Suppose we need Sc2SiGeO7 (Cm) with a mean nearest-neighbour distance of 1.763 Å, within 0.001 Å. Which biaxial strain in the (001) plane achieves this? Calculations with PBEsol in VASP will tell. Calculations are available only at the following settings: -3, -1.5, 0, +1.5 and +3 %.

The first run, at 0 %, gives 1.753 Å. Physics tells us that stretching a crystal usually moves its atoms apart. With the current value too low, the search moves to +1.5 %, which gives 1.758 Å. Drawing a straight line through the last two points gives an estimate of about +3.0 %. We run the nearest setting, +3 %, and get 1.762 Å. With this result inside the tolerance, the search ends after three runs.